The question is this. At which strain along [010] under uniaxial stress does the onset of strong absorption of SnS (Cmcm) reach 1.987 eV, within 0.008 eV? Calculations with TASK in VASP will answer it. The geometries were not relaxed with the same method. They had been relaxed with r2SCAN+rVV10 in advance. Only the settings -1.6, -0.8, 0, +0.8 and +1.6 % can be computed. Values between them are not available.

A first calculation at 0 % yields 1.955 eV. The result lies too low. A single run cannot tell us the direction. A second run at +0.8 % gives 1.987 eV. That value falls within the tolerance, and the search stops here.